Setting the mean nearest-neighbour distance of BN (wurtzite) by varying the biaxial strain in the (10-10) plane

We determine the biaxial strain in the (10-10) plane at which BN (wurtzite) has a mean nearest-neighbour distance of 1.5597 Å. The tolerance is 0.0001 Å. Calculations use PBEsol as implemented in the unnamed code. Calculations are available only at -0.8, 0, +0.8 and +1.6 %.

The first run, at −0.8 %, gives 1.5509 Å.

The result to date is too low. The next step follows from the fact that stretching a crystal usually moves its atoms apart. Setting 0 % gives 1.5591 Å.

The previous step helped but did not reach the target. We extend to +0.8 %, which gives 1.5597 Å.

It matches 1.5597 Å within the tolerance. The search ends after three runs.